## Crystals that contain nickel and their longitudinal speeds of sound: finding a match

We have 12 crystals that contain nickel and want one whose longitudinal speed of sound is 5.81 km/s, plus or minus 0.10 km/s. One candidate at a time, we calculate it with MACE-MPA-0 in MACE. So before starting, here is the volume per atom of each candidate, as found in earlier calculations.

\begin{tabular}{lrr}
\hline
candidate & structure & volume per atom (Å³) \\
\hline
ThNi2 & P6/mmm & 18.33 \\
TiNi2PdGe4 & Pm & 15.31 \\
Mn2Fe3CoNi4 & P4mm & 11.47 \\
Ni2PtRuSi4 & Pm & 13.44 \\
TiNiSi4 & P4/mmm & 14.87 \\
NiRh2Ru & P3m1 & 13.32 \\
Al8CoNiCu4Pt2 & Fmm2 & 13.22 \\
InNiCuAg & P4/mmm & 15.32 \\
Ni2CuSn & Pmmm & 13.34 \\
Co5NiPd & Cm & 11.69 \\
TiNi3 & Cu3Au type & 11.76 \\
NiAgPt2 & R-3m & 15.00 \\
\hline
\end{tabular}

The choice is guided by earlier results for crystals that contain nickel, in which a larger volume per atom mostly came with a lower longitudinal speed of sound. For the first run we take NiRh2Ru and get 6.07 km/s. The value is above the target, so we move to Ni2PtRuSi4, with its larger volume per atom of 13.44 Å³. It gives 5.83 km/s. This result falls within the tolerance, which makes this crystal the one being looked for.